Share of S replaced by Se and the band gap of K2S3 (Cmc2_1)

At which share of S replaced by Se does the band gap of K2S3 (Cmc2_1) reach 1.34 eV, within 0.03 eV? Calculations with r2SCAN+D3(BJ) in the unnamed plane-wave code answer this. The calculations can be done at 0, 33.3, 50, 83.3 and 100 % only.

A first run at 0 % gives 1.60 eV.

The search started from an extreme setting. That run gave a value that was too high. All remaining settings therefore lie on one side. The next choice was 33.3 %, which gave 1.33 eV.

This is close enough to the target of 1.34 eV. The search stops here.